Calculations with PET-OMAD-S in UPET are performed on one candidate at a time to find which of 9 crystals of space group R3m has a Debye temperature of 215.64 K, within 10.00 K.

Each candidate's mean atomic mass, already known, is given in the table below.

\begin{tabular}{lr}
\hline
candidate & mean atomic mass (u) \\
\hline
Zn3Cd3HgSe7 & 92 \\
Ga3In2SbAs4 & 86 \\
HfVMoC2 & 70 \\
ZnBeS2 & 35 \\
Cd4SnTe4Se & 116 \\
BaSrAsI & 107 \\
CdPb3Se3S & 125 \\
Ti2Mo2CN3 & 43 \\
AgSbSeS & 85 \\
\hline
\end{tabular}

The choice of candidates was guided by earlier results for crystals of space group R3m, according to which those with a higher mean atomic mass mostly show a lower Debye temperature. The search is begun with ZnBeS2, giving 463.78 K. To lower the result, a crystal with a higher mean atomic mass is selected: AgSbSeS (85 u). Its calculation yields 215.56 K. The target of 215.64 K is reached within the tolerance, and the search was completed after two runs with this crystal.